Tuning the phonon-limited electron mobility at 300 K of SnO2 (rutile) by biaxial strain in the (001) plane

The question is at what biaxial strain in the (001) plane the phonon-limited electron mobility at 300 K of SnO2 (rutile) reaches 336.10 cm²/(V s), to within 2.00 cm²/(V s). It is answered by calculations with PBEsol in Quantum ESPRESSO 7.5. For the mobility, the bands were fitted to HSE06 in VASP, and the electron–phonon couplings come from a GGA in Quantum ESPRESSO. For reference, the available settings are -2.4, -1.6, -0.8 and 0 %, and no others.

First run at -2.4 %: 312.18 cm²/(V s). Value too low on the first run, at the limit of the range. With only one side left to try, -0.8 % is the obvious next step. It returns 335.58 cm²/(V s). Inside the tolerance, so no further runs are needed. Two runs in all.